The task is to find, among 9 crystals of space group C222_1, one with a bulk modulus of 55.64 GPa to within 0.80 GPa. I run PET-MAD-S 1.6 in UPET 0.3.1 for one candidate after another.

For each candidate, the mean nearest-neighbour distance from earlier calculations is:

| candidate | mean nearest-neighbour distance (Å) |
|---|---|
| BaSrSi4 | 2.709 |
| AlGaInSb2P | 2.566 |
| AlGaInAs3 | 2.493 |
| BaCaSi4 | 2.656 |
| MgZnHgTe3 | 2.733 |
| Si2Ge3Sn | 2.446 |
| In3SbP2 | 2.607 |
| AlGa2AsN2 | 2.038 |
| Si4GeSn | 2.423 |

Earlier results for crystals of space group C222_1 show that those with a larger mean nearest-neighbour distance mostly have a smaller value of bulk modulus. I use this to choose the next candidate. For MgZnHgTe3, the first candidate, the bulk modulus comes out as 40.62 GPa. Too low, so I move to a smaller mean nearest-neighbour distance and pick In3SbP2 (2.607 Å). The result is 56.53 GPa. From the last two results, a linear estimate puts the target at a mean nearest-neighbour distance of about 2.614 Å. Among the remaining crystals, BaCaSi4 is closest with 2.656 Å. It gives 56.82 GPa. The result for BaCaSi4 moved away from the target, against the rule of thumb, so the mean nearest-neighbour distance is not all that counts. I continue the search. Being too high, this pointed to a crystal with a larger mean nearest-neighbour distance. The choice was BaSrSi4, with 2.709 Å, and it gave 56.09 GPa. This is the crystal I was looking for, so the search ends here.